Searching crystals that contain fluorine for a target band gap

Which of 8 crystals that contain fluorine has a band gap of 9.3 eV, within 0.2 eV? You calculate the band gap for one candidate at a time with G0W0@PBE in VASP. You start from structures that were already relaxed with PBEsol. The table gives the mean atomic mass, already known, for every candidate.

```
candidate           mean atomic mass (u)
KAlF4 (P4/mbm)                        24
BeF2 (rutile)                         16
Al2TlAgF8 (I4/mmm)                    43
SrCd3F8 (Pm-3m)                       48
Na2YSe2F (Cmmm)                       52
Ba2Na2H3F3 (P-4m2)                    38
SrCdF4 (P4/mmm)                       46
Cs2IF (P4/mbm)                       103
```

Earlier results for crystals that contain fluorine show that a higher mean atomic mass mostly goes with a smaller band gap. We use this to choose the next candidate.

For Na2YSe2F, the first candidate, you obtain 2.4 eV. That is too low, so the next candidate has a lower mean atomic mass: BeF2, with 16 u. It gives 13.2 eV. A linear estimate from the last two results points to a mean atomic mass near 29 u. The closest remaining candidate is KAlF4 (24 u), which yields 11.5 eV. A straight line through the two latest results reaches the target at a mean atomic mass of about 34 u. The best match left is Ba2Na2H3F3 (38 u), and it yields 5.6 eV. The search ends here without a match. The results so far and the rule that guides the search place the mean atomic mass of the wanted crystal between 24 u and 38 u, but none of the untried candidates lies in that range. The closest result is that of KAlF4, at 11.5 eV.